Search for a specified effective hole mass among crystals that contain sulfur

Which of 11 crystals that contain sulfur has an effective hole mass of 1.904 mₑ, to within 0.070 mₑ? To answer this, the effective hole mass is calculated for individual candidates in turn, using WC in GPAW 26.7.0. Prior to these calculations, all structures were relaxed with PBEsol.

The table below lists the band gap of each candidate, as known from earlier calculations.

```
candidate           band gap (eV)
KYHf2S6 (Amm2)                0.6
Zn2SO (Cm)                    1.2
Zn2Pb2SeS3 (P3m1)             0.6
Ba2SrSO6 (Fm-3m)              3.7
Cd4HgS5 (Imm2)                0.6
BaSrC4S4N4 (C2)               3.7
Pb2SeSO6 (Pm)                 2.8
Ba2InSbS5 (Cmc2_1)            1.0
Mg2HgS3 (P3m1)                1.0
Zn6TeS5 (P31m)                1.7
Cd6SeS5 (P3m1)                0.6
```

Earlier results for crystals that contain sulfur show that those with a larger band gap mostly have a larger effective hole mass. This guides the choice of the next candidate.

1. A first calculation, for Mg2HgS3, gives 0.352 mₑ.
2. With the result too low, a candidate with a larger band gap is selected, namely Ba2SrSO6 at 3.7 eV. It yields 1.952 mₑ.

This crystal meets the target of 1.904 mₑ within the tolerance and is the one sought.